Among 12 crystals of space group Pmn2_1 that contain oxygen, one with a minimum direct gap of 1.74 eV, within 0.20 eV, was sought. Each candidate was calculated in turn with r2SCAN in VASP. The crystal structures had been relaxed with PBE beforehand. The candidates, with their mean atomic mass as already known:

| candidate | mean atomic mass (u) |
|---|---|
| TiSnO4 | 38 |
| Li3SbO4 | 26 |
| Sc2HfPbO6 | 57 |
| Li3VO4 | 17 |
| TiCO4 | 21 |
| ZnCdO2 | 52 |
| TiWO5 | 45 |
| Li3PO4 | 14 |
| HfMoO5 | 51 |
| Li3AsO4 | 20 |
| TiSiO4 | 23 |
| CdSO4 | 35 |

Earlier results for crystals of space group Pmn2_1 that contain oxygen showed that those with a higher mean atomic mass mostly had a smaller minimum direct gap. This guided the choice of candidates.

The first candidate was Li3VO4, with a minimum direct gap of 4.38 eV.

This was too high, so a crystal with a higher mean atomic mass came next: CdSO4, whose mean atomic mass was 35 u. It gave 3.88 eV.

The value was above the target. A higher mean atomic mass was needed, and ZnCdO2, at 52 u, gave 0.48 eV.

A straight line through the last two results put the target at a mean atomic mass of about 46 u. Of the candidates left, TiWO5 came nearest, at 45 u, and gave 1.95 eV.

A linear estimate from the last two results pointed to a mean atomic mass of about 46 u. The nearest remaining candidate was HfMoO5 (51 u), which gave 0.97 eV.

Across five runs, the best result was 1.95 eV, obtained for TiWO5. The results and the rule guiding the search indicated that the wanted crystal should have a mean atomic mass between 45 u and 51 u. Since no untried candidate lay in that range, the search was ended there.